Using PBE+D3(BJ) in VASP 6.6.1, I looked for the strain along [0001] under uniaxial stress that brings the volume per atom of TiPt4Te5Se5 (P3m1) to 22.33 Å³, to within 0.01 Å³. I should say that runs are possible at -1, -0.5, 0, +0.5 and +1 % and at nothing in between.

I started at 0 %, which gave 22.46 Å³.

Up to now the value is too high. It is known that stretching a crystal usually gives it more volume. Following that, the search moves on to −0.5 %, where the result is 22.40 Å³.

The linear estimate from the two latest runs is about −1.08 %. At −1 %, the nearest setting available, the result was 22.33 Å³.

This result is close enough to 22.33 Å³, so no further runs are needed. The search took three runs in total.